Searching films with (11-20) faces that contain selenium for a target surface energy

Task: among 11 films with (11-20) faces that contain selenium, find one with a surface energy of 0.388 J/m², within 0.010 J/m². I compute one candidate at a time, using LDA in SIESTA 5.4.2. From previous calculations, the candidates have the following mean nearest-neighbour distances:

| candidate | crystal structure | film | mean nearest-neighbour distance (Å) |
|---|---|---|---|
| Zn2SeS(11-20) | R3m | 7.9 Å | 2.305 |
| ZnSe(11-20) | wurtzite | 4.0 Å | 2.374 |
| ZnHgTeSe(11-20) | P3m1 | 6.4 Å | 2.524 |
| Cd2TeSe(11-20) | P3m1 | 4.4 Å | 2.612 |
| GeSnTeSe(11-20) | R3m | 8.3 Å | 2.700 |
| CdHgSeS(11-20) | P3m1 | 8.5 Å | 2.507 |
| Sc2SeC(11-20) | R3m | 5.6 Å | 2.183 |
| MgPbTeSe(11-20) | R3m | 4.3 Å | 2.677 |
| Pb2TeSe(11-20) | R-3m | 8.9 Å | 2.914 |
| MgZnSeS(11-20) | P3m1 | 8.1 Å | 2.360 |
| Zn2TeSe(11-20) | R3m | 4.1 Å | 2.438 |

Earlier results for films with (11-20) faces that contain selenium show that those with a larger mean nearest-neighbour distance mostly have a lower surface energy. I use this to choose candidates.

1. The first calculation, for Cd2TeSe(11-20), gives 0.341 J/m².
2. That is below the target. Next is ZnHgTeSe(11-20), with a smaller mean nearest-neighbour distance of 2.524 Å. Result: 0.306 J/m².
3. The rule of thumb fails for ZnHgTeSe(11-20): its result moved away from the target. The mean nearest-neighbour distance alone is not enough. I continue. Since the result lies below the target, the next candidate should have a smaller mean nearest-neighbour distance. This is ZnSe(11-20), with 2.374 Å, and its calculation gives 0.515 J/m².
4. A linear estimate gives a mean nearest-neighbour distance of about 2.465 Å. Among the remaining candidates, Zn2TeSe(11-20) is closest with 2.438 Å. It gives 0.415 J/m².
5. Linear estimate: the target lies near a mean nearest-neighbour distance of 2.455 Å. The closest remaining candidate is CdHgSeS(11-20) (2.507 Å), which gives 0.390 J/m².

That matches 0.388 J/m², so the search ends here.